Which biaxial strain in the (0001) plane gives SiC (P3m1) a minimum direct gap of 4.054 eV? We accept results within 0.006 eV. The calculations use GPAW 26.7.0 with HSE06@PBE. The structures used here come from an earlier relaxation with PBEsol. The available settings are 0, +1.2, +2.4 and +3.6 %. Runs at any other setting are not possible.

The first setting is +2.4 %. It gives 4.122 eV. Too high. With only one point, the direction is unclear. A run at +1.2 % gives 4.157 eV. This moved away from the target. The next run is at +3.6 %, on the other side. The result is 4.055 eV. The value matches 4.054 eV within the tolerance, and no further run is needed.